Searching crystals that contain tin for a target elastic constant C44

This search covered 13 crystals that contain tin and sought an elastic constant C44 of 64.4 GPa, within 3.0 GPa. Each candidate was calculated individually with PET-OMat-S using UPET. For each candidate, the mean nearest-neighbour distance had been obtained in earlier calculations. These values are shown below.

```
candidate              mean nearest-neighbour distance (Å)
CdSnTeS (P4/mmm)                                     2.886
CeCo2GeSn (I4mm)                                     2.529
Mn3Ni3Sn2 (P4mm)                                     2.644
SnC (zinc blende)                                    2.201
Si4GeSn2C5 (P3m1)                                    1.982
Sn2Pb2TeSe2S (P4/mmm)                                3.008
Mg2ZrSnS6 (R3)                                       2.543
Hf6Sn2B (P-62m)                                      2.759
Hf2SiSnO8 (I-4m2)                                    1.851
Al2NiAgSn2 (P-6m2)                                   2.660
SnSb2Te2Se2 (R-3m)                                   2.974
AuPd2Sn (P4/mmm)                                     2.878
CoCu5Sn6 (P-3m1)                                     2.616
```

For crystals that contain tin, earlier results indicated that the elastic constant C44 was mostly lower when the mean nearest-neighbour distance was larger. The choice of candidates followed this trend.

1. We began with Sn2Pb2TeSe2S, which gave 11.8 GPa.
2. As the result was too low, CeCo2GeSn followed, with a smaller mean nearest-neighbour distance of 2.529 Å. It gave 54.2 GPa.
3. This result was too low, so a crystal with a smaller mean nearest-neighbour distance was taken next: Si4GeSn2C5, with 1.982 Å, gave 65.2 GPa.

After three runs, Si4GeSn2C5 was found to meet the target, with 65.2 GPa.